**Locating the biaxial strain in the (110) plane at which GaCuS2 (I-42d) attains a required density**

Using VASP with r2SCAN, we determined which biaxial strain in the (110) plane brings the density of GaCuS2 (I-42d) to 4.48 g/cm³, allowing a deviation of 0.01 g/cm³. Runs are available at -3.6, -2.4, -1.2 and 0 % and at no other settings.

We began at −2.4 %, which yields 4.54 g/cm³. Because stretching a crystal usually lowers its density, a result that is too high points towards 0 %. The calculation at that setting gives 4.41 g/cm³. A straight line through the last two runs reaches the target at about −1.3 %. The nearest available setting is −1.2 %, which gives 4.47 g/cm³. As this falls within the tolerance, the search stops, having taken three runs in total.